At which biaxial strain in the (001) plane does the volume per atom of TiSiGe (C2/m) reach 15.86 Å³, to within 0.04 Å³? Calculations with PET-OMat-S in UPET 0.3.1 are used to find out. Calculations can be run only at the following settings: -1.2, 0, +1.2 and +2.4 %.

At 0 %, the starting point, the result is 15.37 Å³. As things stand the result is too low. We know that stretching a crystal usually gives it more volume, and this points towards +1.2 %. That setting gives 15.60 Å³.

From the last two runs, a linear estimate places the target near +2.6 %. The run at +2.4 %, the nearest available, yields 15.84 Å³. Since this is close enough to 15.86 Å³, the search ends at this point.

For reference, the runs are gathered below in the sequence in which they were performed.

```
strain (%),volume per atom (Å³)
0,15.37
1.2,15.60
2.4,15.84
```